Which of 12 crystals of space group R3m has a density of 5.31 g/cm³, within 0.06 g/cm³? The candidates were calculated one at a time with Stillinger-Weber in LAMMPS to answer this.

The following table gives the known mean atomic mass of each candidate.

```
candidate,mean atomic mass (u)
CdHg4S5,107.51
Zn5SeS4,53.41
Zn4CdTeSe4,81.74
Cd3Hg2Te5,137.64
Zn4HgSe2S3,71.62
Zn4TeSe3,78.25
Zn3CdSe3S,72.19
CdHgS2,94.28
Cd4HgSe2S3,90.44
Cd4Te2SeS,101.98
Cd4HgTe4Se,123.96
ZnSe,72.18
```

Since earlier results for crystals of space group R3m mostly pair a higher mean atomic mass with a higher density, candidates were chosen with this in mind.

1. The search begins with Zn5SeS4, which gives a density of 4.34 g/cm³.
2. To raise the value, the search moves to a higher mean atomic mass and takes Zn4CdTeSe4 (81.74 u), which gives 5.48 g/cm³.
3. Drawing a straight line through the last two points gives a mean atomic mass of roughly 77.52 u for the target, and the nearest remaining candidate, Zn4TeSe3 (78.25 u), yields 5.35 g/cm³.

That matches 5.31 g/cm³ within the tolerance, so this crystal is the one being looked for.